The pressure needed for a target band gap in GaB3P2N2 (Pmm2)

The question for this entry: at which pressure does the band gap of GaB3P2N2 (Pmm2) reach 0.443 eV, within 0.001 eV? We answer it with LDA calculations in CP2K. Keep in mind that the geometries were taken from an rVV10 relaxation done beforehand. Calculations can be done at 0, 2, 4 and 8 GPa, and at no other setting.

At 0 GPa the result is 0.482 eV. With the first run at an end of the range and its value too high, there is just one side left to search. Next in line is 2 GPa, giving 0.445 eV.

The value moved toward the target but did not reach it, so we push on to 4 GPa. The result is 0.443 eV. That is within the tolerance, so the search ends here.